Screening of crystals that contain oxygen for a target minimum direct gap

The question was which of 13 crystals that contain oxygen would reach a minimum direct gap of 3.709 eV, to within 0.200 eV. To answer it, the minimum direct gap was calculated for one candidate after another with GLLB-SC, using GPAW 26.7.0. Before these calculations, all structures had been relaxed with r2SCAN+D3(BJ). For all candidates, the mean atomic mass was already available, as shown in the table.

| candidate | mean atomic mass (u) |
|---|---|
| PtO2 (CdI2 type) | 75.69 |
| NbCl3O (P-42_1m) | 43.05 |
| ZnSn3O4 (I4mm) | 60.69 |
| BaO (P4/nmm) | 76.66 |
| MgH2O2 (P-3m1) | 11.66 |
| CdMoTeO6 (P-42_1m) | 47.99 |
| PbO (P4/nmm) | 111.60 |
| H2SeO3 (P1) | 21.50 |
| AgCNO (P2_1/m) | 37.47 |
| CdSnO2 (P4mm) | 65.78 |
| RuO4 (C2/c) | 33.01 |
| CdH2O2 (P-3m1) | 29.28 |
| CaH2O2 (P-3m1) | 14.82 |

For crystals that contain oxygen, earlier results had shown that a higher mean atomic mass mostly went with a smaller minimum direct gap. The next candidate was chosen with this in mind.

First, CaH2O2 was calculated, giving a minimum direct gap of 8.324 eV. Because the result was too high, the search turned to a higher mean atomic mass. BaO, with a mean atomic mass of 76.66 u, gave 6.652 eV. To bring the value down, a candidate with a higher mean atomic mass was needed. The choice was PbO, at 111.60 u, and its result was 3.741 eV. Since this was close enough to 3.709 eV, this crystal was the one looked for and the search ended after three runs.